# Finding the pressure that gives KZnF3 (cubic perovskite) a target band gap

We look for the pressure at which KZnF3 (cubic perovskite) has a band gap of 3.74 eV, within 0.02 eV, and run PW91 calculations in GPAW to find it. For this question, the data set offers runs at 0, 3, 6 and 12 GPa and nowhere else.

Starting at 3 GPa, the calculation gives 3.83 eV. The value lies above the target. A single run cannot tell the direction, so we try 12 GPa next and obtain 4.06 eV.

From a linear estimate through the last two points, the target lies near -0.5 GPa. We take 0 GPa, the nearest setting, and get 3.73 eV. The target, 3.74 eV, is reached within the tolerance, and the search stops.